Which pressure gives Y2GaInO6 (P-6m2) the right band gap

The question here is at which pressure the band gap of Y2GaInO6 (P-6m2) reaches 2.428 eV, within 0.020 eV. We'll answer it with PBE calculations in VASP. We can only run it at 0, 4, 8, 12 and 16 GPa, so those are the settings to pick from.

First try: 0 GPa, which gives 2.171 eV. Here the first run already used the outermost setting and landed too low. With only one side left to try, we take 8 GPa, and the result is 2.440 eV. This result meets the target within the tolerance, and with two runs made, we're finished. For the record, interpolation between the runs puts exactly 2.428 eV at about 7.64 GPa.